We next determine the pressure that gives ZnCd2Te3 (I-4m2) a volume per atom of 29.95 Å³, within 0.10 Å³, through a series of PBEsol calculations in GPAW 26.7.0. Runs are available at 0, 1, 2, 3 and 4 GPa and at no other settings.

At 0 GPa, the starting point, the result is 31.76 Å³. The value so far is too high. Since pressure lowers the volume per atom, the next run moved to 2 GPa, which gave 30.49 Å³. The linear estimate based on the last two runs is about 2.9 GPa. Running at 3 GPa, the nearest setting on offer, gives 29.96 Å³. The result falls within the tolerance, so this setting is the one we keep.